### Finding the shear strain between [100] and [010] that gave AlGa6InAs6P2 (Cm) a set minimum direct gap

Task: find the shear strain between [100] and [010] at which the minimum direct gap of AlGa6InAs6P2 (Cm) reached 1.436 eV, within 0.005 eV. Calculations were run with HSE06@PBE in GPAW. Before these runs, the structures had been relaxed using LDA. The runs were limited to 0, +0.75, +1.5 and +2.25 %. No other settings were possible.

Started at 0 %. Result: 1.500 eV. The first run had used a setting at one end of the range, and its result was too high. Only settings on one side were left, so +0.75 % came next. It gave 1.471 eV. From a straight line through the last two points, the target lay at about +1.66 %. At +1.5 %, the nearest available setting, the result was 1.439 eV. The search ended here, since the result was inside the tolerance. Total: three runs.